## Biaxial strain in the (111) plane as a means of setting the density of V6AlSb (Pm-3)

Using UPET with PET-OMat-S, we determine the biaxial strain in the (111) plane at which the density of V6AlSb (Pm-3) comes to 6.34 g/cm³, allowing a tolerance of 0.01 g/cm³. Runs are limited to -3, -1.5, 0, +1.5 and +3 %, and no intermediate settings are available.

A first calculation is made at 0 % and gives 6.48 g/cm³.

So far the value is too high. It is known that stretching a crystal usually lowers its density. The search therefore moves to +3 %, which gives 6.34 g/cm³.

With this, the target of 6.34 g/cm³ is met within the tolerance, and the search stops here.